**Searching point defects in crystals that contain germanium for a chosen maximum gap near the Fermi level**

We search 13 point defects in crystals that contain germanium for one with a maximum gap near the Fermi level of 0.74 eV, within 0.08 eV. One candidate at a time is calculated with PBEsol in GPAW. The following table gives the change in volume per atom of the candidates, taken from earlier calculations.

```
candidate,crystal structure,defect,change in volume (%)
ZrPtGe,half-Heusler,"Ir-doped, cell of 24 atoms",0.022
Zn4SiGeO8,P3m1,"F-doped, cell of 28 atoms",3.439
Ge2TeS,Cm,"C-doped, cell of 36 atoms",-1.528
SiGe4SnN8,C2/m,6.25% C,0.892
Ge2N2O,Cmc2_1,"F-doped, cell of 30 atoms",2.994
TiPtGe,half-Heusler,"Lu-doped, cell of 24 atoms",2.305
Cs2GeF6,Fm-3m,"Sn-doped, cell of 36 atoms",1.433
CsGeBr3,R3m,"Bi-doped, cell of 35 atoms",0.989
Si9Ge5,R3m,"As-doped, cell of 42 atoms",-0.106
Sr3Ge2As4,P2_1/c,"S-doped, cell of 36 atoms",-0.769
Si2GeN4,Imma,"C-doped, cell of 28 atoms",1.090
Ge2Se3S,C2,"V-doped, cell of 36 atoms",-0.614
SiGe,Cm,"P-doped, cell of 36 atoms",-0.464
```

Earlier results for point defects in crystals that contain germanium show that those with a larger change in volume per atom mostly have a larger maximum gap near the Fermi level. This rule guides the choice of the next candidate.

Starting with C-doped Ge2TeS, we obtain 0.21 eV. This is too low, so the next candidate should have a larger change in volume per atom. We take S-doped Sr3Ge2As4, whose change in volume per atom is −0.769 %. It gives 0.59 eV. Linear estimate: a change in volume per atom of about −0.469 %. Nearest candidate left: P-doped SiGe, with −0.464 %. Result: 0.34 eV. Against the expected tendency, P-doped SiGe moved the result away from the target. The change in volume per atom alone does not determine the outcome. The search goes on. To raise the result, we choose a larger change in volume per atom. The candidate As-doped Si9Ge5 (−0.106 %) gives 0.39 eV. Linear estimate from the last two results: change in volume per atom about 2.400 %. The nearest remaining candidate, Lu-doped TiPtGe at 2.305 %, gives 0.76 eV. The result lies within the tolerance around the target, which makes this crystal the answer to the search.